At which biaxial strain in its plane does the film height of AlGe2SbS5 (single layer) reach 12.57 Å, to within 0.02 Å? Calculations with PBE in CP2K answer this. Calculations are limited to -1.6, -0.8, 0, +0.8 and +1.6 %.

At 0 %, the first calculation gives 12.47 Å. The value is below the target. With only one run the direction is unclear, so +1.6 % is tried next, giving 12.31 Å. A straight line through the two latest points meets the target at roughly -1.00 %. Next is -0.8 %, the nearest available, giving 12.56 Å. This lies close enough to the target of 12.57 Å, and the search stops after three runs.